Which pressure gives TaNb5N6 (P-6m2) the wanted lattice parameter a

The aim is to find the pressure at which TaNb5N6 (P-6m2) has a lattice parameter a of 2.9499 Å, to within 0.0030 Å. Calculations use PBE in VASP 6.6.1. The setting can take the values 0, 5, 10 and 20 GPa, and runs at intermediate settings are not possible.

The first run, at 5 GPa, gives 2.9658 Å.

Setting 20 GPa is tried next and gives 2.9264 Å. The choice follows from the last result being too high, since pressure usually shortens the lattice parameters.

A straight line through the last two runs reaches the target at about 11.1 GPa. The nearest available setting is 10 GPa, which gives 2.9520 Å.

The result is close enough to 2.9499 Å, and no further runs are needed.